## Finding the strain along [100] under uniaxial stress that gives Nb2VWO8 (Pm) a wanted transverse strain

For Nb2VWO8 (Pm), we look for the strain along [100] under uniaxial stress that brings the transverse strain to 0.8 %, within 0.1 %. Each setting is calculated with PBEsol, using the unnamed code. Possible runs are restricted to the settings -3, -1.5, +1.5 and +3 %.

Starting at +3 %, the value comes out as -1.2 %. The value so far is too low. Since a crystal that is stretched in one direction usually shrinks across it, the next setting should lie on the side that corrects this, so the next run uses +1.5 %. It gives -0.6 %. Drawing a straight line through the last two points puts the target near -2.0 %. We run at -1.5 %, the closest setting, and get 0.6 %. The last step went the right way but not far enough, so the next run is at -3 %, further on. It gives 1.2 %. The best that the available settings offer is -1.5 %, with 0.6 %, and that is still outside the tolerance. The target 0.8 % lies between the results for the neighbouring settings -3 % and -1.5 %. A straight line through those two results crosses the target at about -2.0 %.

All runs from this search are collected below in the order they were carried out.

| strain (%) | transverse strain (%) |
|---|---|
| 3 | -1.2 |
| 1.5 | -0.6 |
| -1.5 | 0.6 |
| -3 | 1.2 |